Among 14 crystals that contain tungsten, we are looking for one with a Fermi velocity of 5.46 ×10⁵ m/s, within 0.10 ×10⁵ m/s. We compute the Fermi velocity for one crystal after another, using PBEsol in VASP. The geometry of each crystal comes from an earlier relaxation with PBE. We don't have to calculate the mean atomic mass. It is already known for all candidates:

| candidate | structure | mean atomic mass (u) |
|---|---|---|
| NbWMo2 | Cmm2 | 117 |
| NbWC | P3m1 | 96 |
| TiWC | P3m1 | 81 |
| TiWN2 | P-3m1 | 65 |
| TaWC | P3m1 | 126 |
| HfWSi2 | P4/mmm | 105 |
| TaW | Cmmm | 182 |
| WMo | CsCl type | 140 |
| HfWSiGe | Pmmm | 116 |
| TaW2 | Fmmm | 183 |
| NbW | P2_1/m | 138 |
| MnW | R-3m | 119 |
| VWN2 | P-3m1 | 66 |
| WMo3 | R-3m | 118 |

Earlier results for crystals that contain tungsten show that those with a higher mean atomic mass mostly have a higher Fermi velocity, and we use this to guide the choice.

1. Our first choice is WMo3, and we get 7.41 ×10⁵ m/s.
2. Too high. TiWN2, whose mean atomic mass is 65 u, is lower in mean atomic mass and gives 4.13 ×10⁵ m/s.
3. The linear estimate from the last two results is a mean atomic mass of about 86 u. We take TiWC (81 u), the closest one left, and get 2.16 ×10⁵ m/s.
4. With TiWC we actually got further from the target, which the rule of thumb didn't predict. Clearly the mean atomic mass doesn't decide everything. As the result falls short of the target, NbWMo2, with a higher mean atomic mass of 117 u, is calculated next and gives 6.87 ×10⁵ m/s.
5. Linearly, the last two results point to a mean atomic mass near 106 u. The closest candidate still open is HfWSi2 at 105 u, which gives 3.86 ×10⁵ m/s.
6. If we draw a straight line through the last two points, the target sits near a mean atomic mass of 111 u. The nearest remaining candidate is HfWSiGe, at 116 u, which gives 5.41 ×10⁵ m/s.

So this crystal is the one we wanted, and we are done.